Finding the strain along [0001] under uniaxial stress at which Si5Ge6Pb (P3m1) reaches a chosen uniaxial stress

For Si5Ge6Pb (P3m1), we look for the strain along [0001] under uniaxial stress that brings the uniaxial stress to -1.222 GPa, allowing a tolerance of 0.200 GPa. Each run is a calculation with AM05 in VASP 6.6.1. We should keep in mind that runs can only be made at the following settings: -2, -1, +1 and +2 %.

The first calculation is done at +2 %. It gives 1.821 GPa. The value so far is too high. Since more stretching needs more tensile stress, the next setting should lie on the side this indicates, and so we take +1 %, which gives 0.907 GPa. Treating the last two runs as lying on a straight line, the target falls at about -1.3 %. At -1 %, the nearest available setting, we find -1.141 GPa. The result is close enough to the target of -1.222 GPa, and no further runs are needed.